This section asks what biaxial strain in the (110) plane brings the strain normal to the plane of ScNbSn4 (I422) to −0.61 %. A tolerance of 0.10 % applies, and the calculations use MACE-MPA-0 in MACE 0.3.16. The accessible settings are limited to -1.5, -0.75, +0.75 and +1.5 %.

At −0.75 %, the first calculation gives 0.55 %.

So far the value is too high. The relevant fact is that a crystal that is stretched in a plane usually gets thinner across it. Accordingly, +0.75 % is tried next. Its result is −0.54 %. This result is within the tolerance. No further run is needed.